I sought the pressure at which the lattice parameter c of In3Ni2 (P-3m1) comes to 5.237 Å with a tolerance of 0.009 Å, running PBEsol calculations in VASP at several settings. Calculations are available only at the following settings: 0, 4, 8 and 16 GPa.

The first run, at 0 GPa, gives 5.287 Å. The value so far is too high. Since pressure usually shortens the lattice parameters, I move to 8 GPa, which gives 5.190 Å. Drawing a straight line through the two most recent points, I expect the target at about 4.1 GPa. The nearest setting I can use is 4 GPa, giving 5.235 Å. This lies within the tolerance of the target, so I end the search here, after three runs.